### Which pressure gives Bi2SbS3 (P-3m1) the right mean nearest-neighbour distance

So, for Bi2SbS3 (P-3m1): which pressure brings its mean nearest-neighbour distance to 2.8552 Å, to within 0.0010 Å? We'll work it out with LDA, using VASP 6.6.1. We can only run it at 0, 0.5, 1, 1.5 and 2 GPa, so those are the settings to pick from.

Our first run is at 1 GPa, and it comes out at 2.8633 Å. So far the result is too high. The physics helps here: pressure usually brings the atoms closer together. Following that, we pick 1.5 GPa, which comes out at 2.8581 Å. A linear estimate based on the last two runs says about 1.78 GPa. The nearest setting we have is 2 GPa, giving 2.8532 Å. Neither 1.5 GPa nor 2 GPa gets within the tolerance of the target, even though 2.8552 Å falls between their results and there is no setting in between. Of the two, 2 GPa comes closest, at 2.8532 Å. Drawing a line between them, we'd expect to reach the target near 1.80 GPa.